# Solution: choosing among crystals with the spinel structure by elastic constant C11

Here the candidates are 11 crystals with the spinel structure, and the target is an elastic constant C11 of 248.17 GPa within 7.00 GPa. We compute it with PBEsol in VASP for one crystal at a time. Previous calculations have already given the volume per atom of all candidates, summarised below.

```json
[
  {"candidate": "Zn2SnO4", "volume per atom (Å³)": 11.56},
  {"candidate": "Mg2SiO4", "volume per atom (Å³)": 9.41},
  {"candidate": "MgAl2O4", "volume per atom (Å³)": 9.51},
  {"candidate": "MgTi2O4", "volume per atom (Å³)": 10.70},
  {"candidate": "Li2CdCl4", "volume per atom (Å³)": 21.07},
  {"candidate": "MgAl2S4", "volume per atom (Å³)": 18.69},
  {"candidate": "Sc2ZnO4", "volume per atom (Å³)": 11.80},
  {"candidate": "CaAl2S4", "volume per atom (Å³)": 20.69},
  {"candidate": "Sc2ZnS4", "volume per atom (Å³)": 20.10},
  {"candidate": "MgAl2Se4", "volume per atom (Å³)": 22.08},
  {"candidate": "Y2ZnS4", "volume per atom (Å³)": 22.91}
]
```

In earlier work on crystals with the spinel structure, crystals with a larger volume per atom mostly had a lower elastic constant C11. We rely on this trend, within crystals with the spinel structure, to pick the next candidate.

The first candidate is MgAl2S4, and its elastic constant C11 comes out as 109.03 GPa.

The result is below target, so MgTi2O4, with a smaller volume per atom of 10.70 Å³, is next. It gives 243.54 GPa.

This is the crystal that meets the target of 248.17 GPa, so the search is complete.